**Finding a crystal with a target elastic constant C11 among crystals that contain carbon**

The task: find, among 15 crystals that contain carbon, a crystal whose elastic constant C11 comes within 10.0 GPa of 77.4 GPa. SevenNet computes one candidate after the other with SevenNet-l3i5.

Earlier work has calculated the volume per atom for all candidates. The table lists them.

| candidate | volume per atom (Å³) |
|---|---|
| Cd4CCl4 (I4/mmm) | 20.42 |
| Ti3Nb3Al2C4 (P3m1) | 13.23 |
| TiNbAlC (P-6m2) | 14.36 |
| Pt2BC2 (I4/mmm) | 10.93 |
| Zr2HfCN2 (P3m1) | 12.39 |
| TmAg2B2C (I4/mmm) | 13.78 |
| ZrNbC (R3m) | 15.84 |
| VGaC2 (P3m1) | 11.67 |
| HfTa2C3 (I4/mmm) | 11.67 |
| HfNbSiC (R3m) | 14.87 |
| NbMoCN (P4/mmm) | 10.79 |
| HfTaNbC3 (I4mm) | 11.76 |
| Hf2Cr3CN4 (R-3m) | 10.18 |
| Ti3V3Si2C4 (P3m1) | 11.27 |
| HfTaSiC (R3m) | 14.80 |

Among crystals that contain carbon, a larger volume per atom mostly goes with a lower elastic constant C11, according to earlier results. The search uses this to pick its next candidate. HfTa2C3 goes first, with an elastic constant C11 of 495.3 GPa. To bring the value down, we try Cd4CCl4, with a volume per atom of 20.42 Å³, which is larger. It returns 75.0 GPa. With that, the search finds its crystal and ends.